Searching films with (001) faces for a specified electron affinity

Which of 16 films with (001) faces has an electron affinity of 3.18 eV, within 0.10 eV, is determined by calculating the electron affinity of one candidate at a time with r2SCAN in VASP 6.6.1. The calculations used structures previously relaxed with LDA. For each candidate, the band gap from earlier calculations is given in the following table.

| candidate | crystal structure | film | band gap (eV) |
|---|---|---|---|
| PdAs2(001) | Pa-3 | 6.0 Å | 0.23 |
| MgSiO3(001) | Pnma | 9.5 Å | 4.29 |
| MgO(001) | rock salt | 10.4 Å | 4.34 |
| Si5Se2O8(001) | – | 9 Å, Se at the surface | 2.79 |
| Ba2SnO4(001) | – | 13 Å, Ba at the surface | 3.16 |
| RbAgF2(001) | – | 11 Å, Ag at the surface | 2.31 |
| ZrHfO4(001) | P2_1/c | 10.7 Å | 4.15 |
| RbKF2(001) | – | 11 Å, K at the surface | 6.11 |
| BaSrSnO4(001) | – | 13 Å, Sr at the surface | 3.51 |
| Ba2SrS3(001) | – | 9 Å, Ba at the surface | 2.31 |
| Fe3Te2S4(001) | – | 8 Å, Te at the surface | 0.38 |
| PbS(001) | – | 15 Å, Pb at the surface | 0.92 |
| BaSnPbO4(001) | – | 13 Å, Pb at the surface | 2.83 |
| Ti3O5(001) | Cmcm | 4.9 Å | 1.21 |
| SrPb2S3(001) | – | 9 Å, Pb at the surface | 1.41 |
| HfO2(001) | rutile | 8.0 Å | 3.80 |

Earlier results for films with (001) faces show that those with a larger band gap mostly have a smaller electron affinity. This guides the choice of candidates. The first candidate is Ba2SnO4(001), with a calculated electron affinity of 0.72 eV. This is below the target, so a crystal with a smaller band gap is taken next: PdAs2(001), with a band gap of 0.23 eV. It gives 4.82 eV. Joining the two latest results by a straight line gives a band gap of roughly 1.40 eV for the target. Among those left, SrPb2S3(001), with 1.41 eV, lies nearest. Its result is 3.18 eV. The value is within the tolerance of the target, so this is the crystal that was looked for, and three runs were needed.